## Searching crystals that contain molybdenum for a crystal of given shear modulus

Which of 12 crystals that contain molybdenum has a shear modulus of 21.6 GPa, within 1.0 GPa? The shear modulus is computed one candidate at a time with rVV10 in the unnamed plane-wave code. Previous calculations provide the formation energy for each candidate, listed below.

```
candidate,structure,formation energy (eV/atom)
MoTe2,CdI2 type,-0.01
WMoO6,Pm,-2.18
WMoTe2Se2,P-6m2,-0.29
TaMoS4,P-6m2,-1.05
WMoO6,Pmc2_1,-2.18
WMoTe4,Cm,-0.07
W2MoO6,P3m1,-2.02
Mo4Te5S3,P3m1,-0.42
Mo4Te7Se,P3m1,-0.22
HfMoS4,P-6m2,-1.15
MoS2,P6_3/mmc,-0.97
WMoSe2S2,P-6m2,-0.73
```

For crystals that contain molybdenum, previous calculations show formation energy and shear modulus mostly moving in opposite directions: a higher formation energy, a lower shear modulus. The choice follows from that.

WMoSe2S2 goes first and gives a shear modulus of 34.9 GPa. Since the value is too high, the next candidate is MoTe2, whose formation energy is higher (−0.01 eV/atom). Result: 21.4 GPa. That is the one, so no further candidates need to be checked.